We sought the biaxial strain in the (0001) plane at which the elastic constant C11 of ZnSiN2 (R-3m) reaches 579.56 GPa, within 5.00 GPa, using PBEsol calculations in Quantum ESPRESSO. Runs are available at -1.6, -0.8, 0 and +0.8 % and at no other settings.

Starting at 0 %, we obtain 547.79 GPa. The result is under the target. A second calculation at +0.8 %, performed to find out which direction to follow, gives 515.07 GPa. A straight line through the last two runs reaches the target at about −0.78 %. The nearest available setting is −0.8 %, which gives 581.50 GPa. This meets the target within the tolerance, and the search is therefore complete.

The table below lists all the calculations described above in the order in which they were carried out.

```
strain (%)	C11 (GPa)
0	547.79
0.8	515.07
-0.8	581.50
```